The target is a degree of spin polarisation near the Fermi level of 24 %, within 3 %. There are 13 crystals that contain tantalum to choose from. Candidates are calculated one by one, using PBE in CP2K 2026.2. Before these calculations, the structures were relaxed. The method for that step was PBEsol. The table below shows the known mean atomic mass of each candidate.

```
candidate     structure  mean atomic mass (u)
TaVCo2           P4/mmm                 87.44
TaCrC2             R-3m                 64.24
TiTaCo2          P4/mmm                 86.67
TaCrO4             Cmmm                 49.49
TaFe2B4            Immm                 47.98
TaCo2       cubic Laves                 99.61
TaVSe5             I4mm                 89.54
TaCr2AlSe6           R3                 78.58
TaMn2Al         Heusler                 79.45
TaCo4Ir2W          Amm2                123.12
TaVO4              Cmmm                 49.31
TaRuSn2O6         Fm-3m                 61.54
Sr2TaFeO6        P4/mmm                 50.80
```

For crystals that contain tantalum, earlier results link two properties. When the mean atomic mass is higher, the degree of spin polarisation near the Fermi level is mostly lower. The search follows this trend. First comes TiTaCo2. Its result is 60 %. The value is too high. The next crystal, TaCo4Ir2W, has a higher mean atomic mass: 123.12 u. It gives 12 %. That is too low. So the next crystal should have a lower mean atomic mass. The choice is TaVSe5, with a mean atomic mass of 89.54 u. It gives 24 %. This crystal meets the target of 24 %. The search is complete.